Using the unnamed code with r2SCAN+D3(BJ), the minimum direct gap is calculated for one candidate at a time, to find which of 9 crystals of space group P-3m1 has a value of 5.7 eV, within 0.1 eV. Earlier calculations give the volume per atom for every candidate, as shown in the following table.

```
candidate   volume per atom (Å³)
Mo2Se3S                   19.794
Mg2SiO4                   10.283
HfSn3S8                   22.984
Ca2Al2Se5                 25.626
MgMn2O8                   13.413
GaInCu2O4                 12.137
Bi2O3                     15.147
Sn2SeS3                   23.873
AlInCu2Se4                23.665
```

For crystals of space group P-3m1, previous calculations suggest that a larger volume per atom usually goes together with a smaller value of the minimum direct gap. The search made use of this trend.

Sn2SeS3 is calculated first, with a result of 1.6 eV. The result lies below the target, so Mg2SiO4 is tried next, as its volume per atom is smaller (10.283 Å³). It gives 5.7 eV. This matches the target of 5.7 eV within the tolerance, so the search among the crystals ends here.